This search concerns Ga2InN3 (R3): which biaxial strain in the (0001) plane brings its minimum direct gap to 0.519 eV, within 0.006 eV? Each run is a calculation with rev-vdW-DF2 in CP2K. The structures used were those relaxed previously with PBE, a separate method. Calculations are possible at -2.4, -1.2, 0, +1.2 and +2.4 % and at no other settings.

The initial run at 0 % gives a value of 0.609 eV. The value is too high, but a single run does not indicate the direction. A second run at +2.4 % gives 0.515 eV. This is within the tolerance, and the search ends here.